**Adjusting the volume per atom of Ga3In5Se5S3 (Pm) by varying the biaxial strain in the (001) plane**

In this example we ask at which biaxial strain in the (001) plane the volume per atom of Ga3In5Se5S3 (Pm) reaches 27.977 Å³, within 0.050 Å³. We answer the question with calculations using PBE+D3 in SIESTA 5.4.2. In the present case, a calculation can be run at 0, +1, +2 and +3 % only.

We begin at 0 % and obtain 27.285 Å³. Our result is too low, and we use what is known to decide the next step. As stretching a crystal usually gives it more volume, the appropriate setting is +2 %. With it we obtain 27.963 Å³. The result meets the target of 27.977 Å³ within the tolerance, and no further runs are needed.